The task is to find, among 13 crystals that contain selenium, a crystal whose effective hole mass is 0.58 mₑ to within 0.03 mₑ. Each candidate is calculated in turn with rev-vdW-DF2, using CP2K 2026.2. All calculations start from structures that were relaxed with PBE+D3(BJ) in a previous step. The table below lists the band gap of every candidate, taken from earlier calculations.

```
candidate	structure	band gap (eV)
ZrHf2Se4S2	Cm	0.4
Hf3Se5S	Cm	0.5
WMo2Se3S3	Cm	0.7
Cu2WSe2S2	Fmm2	1.2
ZrHfSn2Se2S6	P3m1	0.4
W4Te3Se5	Cm	0.7
ZrHfSeS3	Pm	0.6
W4SeS7	Pm	0.8
WMoTeSe3	Pmn2_1	0.7
WMoSe2S2	Pm	0.7
W2MoSe3S3	Cm	0.8
W3MoTe4Se4	Pmm2	0.7
Hf4Se7S	Cm	0.3
```

For crystals that contain selenium, earlier results suggest that a larger band gap mostly goes with a larger effective hole mass. This trend helps us decide which candidate to try next. The first candidate is W2MoSe3S3, and the calculation gives 0.75 mₑ. Because the value is above the target, we look for a smaller band gap and take WMo2Se3S3 (0.7 eV). Its result is 0.76 mₑ. The result for WMo2Se3S3 moved away from the target, against the rule of thumb, so the band gap is not all that counts. We continue the search. Since we are above the target, the next candidate should have a smaller band gap. We choose ZrHfSeS3, whose band gap is 0.6 eV, and get 0.60 mₑ. The search among the crystals is complete, since this one meets the target of 0.58 mₑ.